We search 12 crystals of space group P-62m for a static permittivity of 5.84, allowing a deviation of 0.30. The calculations, one candidate at a time, use PBEsol in VASP 6.6.1. Before starting, we gather the band gap of each candidate from earlier calculations in the following table.

```json
[
  {"candidate": "Sr2H3NO6", "band gap (eV)": 2.7},
  {"candidate": "KO", "band gap (eV)": 2.2},
  {"candidate": "CsO", "band gap (eV)": 1.9},
  {"candidate": "LiO", "band gap (eV)": 1.9},
  {"candidate": "Mg6SeS5", "band gap (eV)": 3.1},
  {"candidate": "KS", "band gap (eV)": 1.4},
  {"candidate": "Mg4AsCl5", "band gap (eV)": 2.5},
  {"candidate": "Mg4AsBr3Cl2", "band gap (eV)": 2.0},
  {"candidate": "RbO", "band gap (eV)": 2.0},
  {"candidate": "Ca2H3NO6", "band gap (eV)": 2.7},
  {"candidate": "NaO", "band gap (eV)": 1.8},
  {"candidate": "SrCl2", "band gap (eV)": 4.6}
]
```

Since earlier results for crystals of space group P-62m show that those with a larger band gap mostly have a higher static permittivity, we let the band gap guide our choice.

As a first candidate we take Mg6SeS5, which gives 13.92.

Too high. A crystal with a smaller band gap should bring us closer, so we try KS with 1.4 eV, which gives 5.83.

This matches the target of 5.84, so the search stops after two runs.